To identify which of 11 crystals that contain indium reaches a minimum direct gap of 1.2 eV within 0.1 eV, the minimum direct gap is calculated candidate by candidate with HSE06@PBE as implemented in GPAW. The crystal structures had previously been relaxed with PBEsol. Known values of the mean atomic mass for the candidates are collected in the following table.

| candidate | structure | mean atomic mass (u) |
|---|---|---|
| AlInSe3 | C2/m | 75.7 |
| Al2GaIn2As5 | Cm | 72.8 |
| YAl2InN4 | Pmmm | 39.2 |
| Ga2InAsP2 | I-4m2 | 65.2 |
| Al2GaIn3N6 | P31m | 46.0 |
| GaInBi2O6 | P-6m2 | 69.8 |
| Al5InSb6 | P3m1 | 81.7 |
| Rb2InAgF6 | Fm-3m | 50.8 |
| In2S3 | Cc | 65.2 |
| InSbOF5 | C2/m | 43.4 |
| Y4InN5 | Immm | 54.0 |

For crystals that contain indium, it is known from earlier results that the minimum direct gap is mostly smaller where the mean atomic mass is higher. This relation served as a guide in the search.

The first crystal examined is GaInBi2O6, and its minimum direct gap is 3.1 eV.

To lower the result, a crystal with a higher mean atomic mass is selected: AlInSe3 (75.7 u). Its calculation yields 0.9 eV.

Linear estimation based on the previous two results points to a mean atomic mass of about 74.9 u. Accordingly, Al2GaIn2As5, with 72.8 u, is calculated next, giving 1.3 eV.

The target of 1.2 eV is reached within the tolerance, and the search was completed after three runs with this crystal.